Question for this entry: at which pressure does the lattice parameter c of BaGa2As2 (P2_1/c) come to 7.516 Å (within 0.006 Å)? I answer it with PET-OMAD-S runs in UPET. My runs have to be done at one of 0, 1.5, 3 and 4.5 GPa.

I started at 0 GPa and got 7.599 Å. So far the result is too high. I know that pressure usually shortens the lattice parameters, so the next setting to try was 1.5 GPa. It gave 7.558 Å.

By a straight line through the last two results, the target lies at about 3.0 GPa. I ran the nearest setting, 3 GPa, and got 7.517 Å. Close enough to 7.516 Å. Search done.